**Searching crystals that contain rubidium for a chosen minimum direct gap**

To find a minimum direct gap of 2.853 eV, within 0.200 eV, among 12 crystals that contain rubidium, we evaluate the candidates one at a time with PBE0@PBE in GPAW. We take the geometries from an earlier relaxation with PBEsol. The table below lists the mean atomic mass of each candidate, which is already known.

```
candidate,structure,mean atomic mass (u)
Rb2Ca2BrCl5,Cmmm,51
Rb2TaNbO6,Pmm2,54
RbO,P6_3/mmc,51
Rb2HgO2,I4/mmm,81
Rb3TaNb2O9,Cm,51
RbTlO,P4/nmm,102
RbCaInP2,P-4m2,60
RbCl,rock salt,60
RbKMg2F6,P4/mmm,29
CsRbBa2Cl6,P4/mmm,71
Rb2BrClO6,Cm,38
CsRbPbCl6,F-43m,71
```

For crystals that contain rubidium, earlier results link a higher mean atomic mass to a smaller minimum direct gap in most cases, and the search relies on this link.

The first candidate is CsRbBa2Cl6, and its minimum direct gap is 6.626 eV.

That is too high, so the next candidate has a higher mean atomic mass: RbTlO, at 102 u. It gives 2.533 eV.

Too low, so we pick a crystal with a lower mean atomic mass. The choice is Rb2HgO2, at 81 u, which gives 4.450 eV.

No untried candidate has a mean atomic mass between 81 u and 102 u, the range in which the results so far and the guiding rule place the wanted crystal. The search therefore ends here, after three runs. It comes closest to the target of 2.853 eV with RbTlO, at 2.533 eV.